**Selecting from crystals that contain strontium by refractive index**

Among 9 crystals that contain strontium, we looked for a refractive index of 2.389, within 0.020. The refractive index was computed with AM05 in VASP 6.6.1 for one candidate at a time. Structural relaxation had been done with r2SCAN before these calculations.

The candidates and their band gap, taken from earlier calculations, are given below.

```
candidate    structure  band gap (eV)
Sr2Cu2SeSF2       P4mm            1.4
SrO          rock salt            3.2
SrO2              Cmcm            2.6
BaSrO2          P4/mmm            2.2
BaSr3O4          Pm-3m            2.5
SrCaTi2O6        I-42m            2.1
SrSnO3            Imma            1.9
Sr2Li2SeSF2       P4mm            3.3
Ba3SrO4          Pm-3m            2.1
```

Earlier results for crystals that contain strontium show that those with a larger band gap mostly have a lower refractive index. We used this to guide the choice.

1. For SrO, the first candidate, the refractive index is 1.959.
2. The value is too low. The next candidate, BaSrO2, has a smaller band gap of 2.2 eV and gives 2.009.
3. To raise the result, we chose Sr2Cu2SeSF2, whose band gap is smaller (1.4 eV). This gives 2.401.

The target is met by Sr2Cu2SeSF2, at 2.401.